**Worked example: choosing from crystals of four elements by bulk modulus**

We are given 12 crystals of four elements and wish to find one whose bulk modulus lies within 5.0 GPa of 68.4 GPa. The bulk modulus is computed for a single candidate at a time, with MACE-MPA-0 in MACE 0.3.16.

The table below gives the volume per atom of each candidate, taken from earlier calculations.

| candidate | volume per atom (Å³) |
|---|---|
| AlB2Sb2As (P3m1) | 20.1 |
| BaCa2PbS (P4/mmm) | 36.0 |
| InB4Sb4As (R3m) | 20.6 |
| RuMoSi2Ge2 (Amm2) | 14.0 |
| GaIn4AsP4 (Imm2) | 26.0 |
| CaAlCuSb2 (P3m1) | 26.5 |
| Mg2TiSiO6 (Cm) | 10.1 |
| Pd3Rh3Bi5Sb (Cm) | 22.0 |
| SrCaZr2O6 (Pmm2) | 14.9 |
| TiTaWC3 (Imm2) | 10.6 |
| CdHgC2O6 (R-3) | 12.5 |
| Hf4BiAsP2 (P-6m2) | 20.1 |

In earlier results for crystals of four elements, those with a larger volume per atom have mostly had a lower bulk modulus, so we choose candidates with this in mind.

Take Hf4BiAsP2 first. Its calculated bulk modulus is 130.0 GPa. The result is above the target. The next candidate should have a larger volume per atom, and GaIn4AsP4, at 26.0 Å³, gives 65.7 GPa. That matches the target of 68.4 GPa, so this crystal is the one sought.